Among 9 crystals of space group P6_3/m, the search looks for an elastic constant C44 of 15 GPa, within 2 GPa. Each candidate receives its own calculation with PBE in the unnamed plane-wave code. Earlier calculations give the mean nearest-neighbour distance of each candidate, as the following table lists.

```
candidate	mean nearest-neighbour distance (Å)
Sr3GaN3	2.1960
Sn3N4	2.0515
Hf3Ru2	2.6301
Sc3Ru2	2.6430
Ge3P4	2.3661
Si3N4	1.7450
Ge3Sb4	2.7379
Ge3N4	1.8538
Sr3AlN3	2.1537
```

Among crystals of space group P6_3/m, a larger mean nearest-neighbour distance mostly goes with a lower elastic constant C44, according to earlier results. The search uses this to choose candidates.

1. The first result, for Sn3N4, is 33 GPa.
2. That is too high, so the next candidate has a larger mean nearest-neighbour distance: Sr3GaN3, with a mean nearest-neighbour distance of 2.1960 Å. It gives 37 GPa.
3. Sr3GaN3 moves the result away from the target, which shows that the mean nearest-neighbour distance alone does not decide the outcome. Since the value lies above the target, the search picks Ge3P4, whose mean nearest-neighbour distance of 2.3661 Å is larger. It gives 16 GPa.

This crystal is the one the search looks for, so the search stops here.